For ZrHf2TiN4 (P2/m), we searched for the biaxial strain in the (001) plane at which the mean nearest-neighbour distance equals 2.204 Å to within 0.001 Å, using PBEsol as implemented in VASP 6.6.1. Only the settings -1.5, -1, -0.5 and 0 % are accessible in these calculations.

The first run, at 0 %, gives 2.213 Å. At this point the value is too high. It is known that stretching a crystal usually moves its atoms apart. Following this, we chose -0.5 %, which gives 2.208 Å. The linear estimate based on the last two runs is about -0.90 %. At -1 %, the nearest setting available, the result is 2.204 Å. That result lies within the tolerance, so the search stops after three runs.